Which of 16 crystals that contain cadmium has a band gap of 0.65 eV, within 0.06 eV? The band gap is calculated with PBEsol in GPAW 26.7.0, one candidate at a time. The geometries were not optimised in these calculations but taken from an earlier relaxation with r2SCAN. The mean atomic mass is already known for each candidate and is listed in the following table.

| candidate | structure | mean atomic mass (u) |
|---|---|---|
| MgCdSn2P4 | I-4 | 62.3 |
| BeCdSn2As4 | I-42m | 82.3 |
| Cd5Te3Se2 | C2/m | 110.3 |
| ZnCd3S4 | I-42m | 66.4 |
| Cd2HgSeS2 | Imm2 | 94.8 |
| ZnCd2SeS2 | Imm2 | 72.2 |
| ZnCdRh4O8 | F-43m | 51.2 |
| MgCd2Se3 | Cc | 81.0 |
| HgCdTe2 | R3m | 142.1 |
| Mg4BeCdTe6 | Cm | 82.0 |
| In2CdSnAs2P2 | Fmm2 | 84.1 |
| ZnCd3HgTe4Se | C222 | 119.3 |
| CsCdIBr2 | P4/mmm | 106.4 |
| Ga2CdSe4 | I-4 | 81.1 |
| SrCdSn2P4 | I-4 | 70.2 |
| ZnCdPb10Te12 | C2/m | 157.5 |

The choice of candidates is guided by a trend seen in earlier results for crystals that contain cadmium, in which a higher mean atomic mass is mostly accompanied by a smaller band gap.

Beginning with SrCdSn2P4, the band gap is found to be 0.25 eV.

With the value below the target, ZnCdRh4O8 is chosen for its lower mean atomic mass of 51.2 u. Its result is 0.64 eV.

This is the crystal the search was meant to find, and it took two runs to reach it.